### Which of the crystals that contain nitrogen has the minimum optical phonon frequency we want

The task is to find, among 8 crystals that contain nitrogen, one with a minimum optical phonon frequency of 95.46 cm⁻¹, give or take 6.00 cm⁻¹. Candidates are calculated one by one with PBEsol+D3(BJ) in GPAW.

The table below gives the mean atomic mass, already known, for each of the candidates.

| candidate | structure | mean atomic mass (u) |
|---|---|---|
| GaN | wurtzite | 42 |
| Li3N | P6_3/mmc | 9 |
| BN | wurtzite | 12 |
| GaAl3N4 | P-4m2 | 26 |
| InN | wurtzite | 64 |
| GaIn3N4 | P-43m | 59 |
| KLiSnN2 | P-4m2 | 39 |
| GaAl3N4 | P-43m | 26 |

For crystals that contain nitrogen, past results indicate that the mean atomic mass and the minimum optical phonon frequency tend to move in opposite directions. A higher mean atomic mass therefore points to a lower minimum optical phonon frequency, which informs the next choice.

First up is Li3N: its minimum optical phonon frequency comes out at 247.09 cm⁻¹. Too high, so we turn to a higher mean atomic mass, choosing KLiSnN2 (39 u), which gives 96.55 cm⁻¹. That settles it: this is the crystal that meets the target of 95.46 cm⁻¹.